Searching crystals of space group I4/mmm that contain oxygen for a wanted bulk modulus

Out of 11 crystals of space group I4/mmm that contain oxygen, which one has a bulk modulus of 39.27 GPa (within 5.00 GPa)? To find out, we calculated the bulk modulus for the candidates one after the other, using MACE-MPA-0 in MACE. From earlier calculations we already know the volume per atom for every candidate. These values are shown here:

| candidate | volume per atom (Å³) |
|---|---|
| MgZn2CdO4 | 11.01 |
| Sc4Sb2O | 20.02 |
| Mg4Bi2O | 20.30 |
| TiTa2RuPb4O12 | 13.32 |
| Na5Au3O4 | 16.58 |
| Ba2SrCaTi4O12 | 12.55 |
| Ba4TiNbSn2O12 | 14.30 |
| HfTa2O6 | 10.59 |
| CsRb5Br2O2 | 35.23 |
| Ca4ZnO5 | 13.40 |
| Sc2CuO4 | 10.92 |

For crystals of space group I4/mmm that contain oxygen, a larger volume per atom usually goes along with a lower bulk modulus, based on earlier results. This helped us choose the next candidate.

For Na5Au3O4, our first candidate, we get a bulk modulus of 52.81 GPa. The value is above the target, so we picked Sc4Sb2O, which has a larger volume per atom (20.02 Å³). Its result is 82.54 GPa. With Sc4Sb2O the value moved the wrong way, even though the rule of thumb said otherwise. The volume per atom alone does not settle it, so we went on. As the result exceeds the target, the next candidate should have a larger volume per atom. Mg4Bi2O, with 20.30 Å³, yields 41.89 GPa. So this is the crystal we were looking for.